Search for the biaxial strain in the (001) plane at which Cs2AgSbCl6 (Fm-3m) reaches a target density

The biaxial strain in the (001) plane at which the density of Cs2AgSbCl6 (Fm-3m) equals 3.91 g/cm³ within 0.01 g/cm³ is sought. Calculations are carried out with PBEsol in Quantum ESPRESSO 7.5. Runs are restricted to the settings -1.5, 0, +1.5 and +3 %.

The initial setting is 0 %, for which the calculation gives 3.98 g/cm³. The next setting is +3 %, since the value so far is too high and stretching a crystal usually lowers its density. The run with +3 % returns 3.84 g/cm³. The last two runs are joined by a straight line, which meets the target at roughly +1.5 %. A run at +1.5 %, the nearest available setting, yields 3.91 g/cm³. The search therefore ends, the target of 3.91 g/cm³ having been reached within the tolerance after three runs.